Locating the thickness of a film with (100) faces at which NbReSi4 (C2/m) reaches a target density of states near the Fermi level

Calculations with PBEsol in SIESTA determine at which thickness of a film with (100) faces the density of states near the Fermi level of NbReSi4 (C2/m) comes to 0.46 states/eV per atom within 0.03 states/eV per atom. We relax all crystal structures with PBE before these calculations. The available settings are limited to 4, 7.9, 11.9 and 15.8 Å.

The first run, at 4 Å, gives 0.99 states/eV per atom. The result at the extreme setting exceeds the target, which leaves settings on a single side. Of these, 7.9 Å is the next to run, and it returns 0.57 states/eV per atom. The value moves toward the target but does not reach it. We go further, to 11.9 Å, and obtain 0.47 states/eV per atom. The result meets the target of 0.46 states/eV per atom within the tolerance, so the search stops after three runs.